Which thickness of a film with (110) faces gives the target ionisation energy for BP (zinc blende)

I wanted to find the thickness of a film with (110) faces at which BP (zinc blende) had an ionisation energy of 5.74 eV, to within 0.01 eV, and ran r2SCAN calculations in VASP to find it. The set of settings open to calculation was 6.4, 11.2, 16 and 20.8 Å, and nothing else.

The starting point was 16 Å, and the run there gave 5.68 eV.

The value was below the target, but a single run gave no direction, so I tried 11.2 Å as well. That gave 5.74 eV. With that run inside the tolerance, the search was complete after two runs.